The question addressed is which of 11 crystals of three elements has a longitudinal speed of sound of 4.74 km/s, within 0.10 km/s. The longitudinal speed of sound is calculated one candidate at a time with PET-MAD-S 1.6 in UPET.

Known values of the mean atomic mass are available for every candidate, as listed here.

| candidate | mean atomic mass (u) |
|---|---|
| InWO3 (cubic perovskite) | 69.3 |
| Mg4Bi2O9 (P-3c1) | 43.9 |
| GeSnPb2 (P3m1) | 151.4 |
| AlCuRu (half-Heusler) | 63.9 |
| YTaC2 (R-3m) | 73.5 |
| TiPt3Si4 (Pm) | 93.2 |
| CdZnS2 (R3m) | 60.5 |
| TaAl6Cu (P4/mmm) | 50.8 |
| Ge2Pb5C3 (P3m1) | 121.7 |
| ZrNb3C4 (Pmmm) | 52.2 |
| Ga4As3P (Pmm2) | 66.8 |

In choosing candidates, use is made of earlier results for crystals of three elements, in which a lower longitudinal speed of sound was mostly found where the mean atomic mass was higher.

A first calculation was made for Mg4Bi2O9, giving 6.21 km/s. That is too high, so the next candidate should have a higher mean atomic mass: YTaC2, with a mean atomic mass of 73.5 u. It gives 6.41 km/s. The result for YTaC2 moved away from the target, against the rule of thumb, so the mean atomic mass is evidently not all that counts. The search was continued. Since the result was too high, Ge2Pb5C3 was chosen next for its higher mean atomic mass of 121.7 u. A value of 3.26 km/s was obtained. The linear estimate based on the last two results is a mean atomic mass of about 99.1 u. Since TiPt3Si4, with 93.2 u, comes nearest among the remaining candidates, it was chosen, and 4.81 km/s was found. Since this crystal meets the target, it is taken as the result of the search, which required four runs.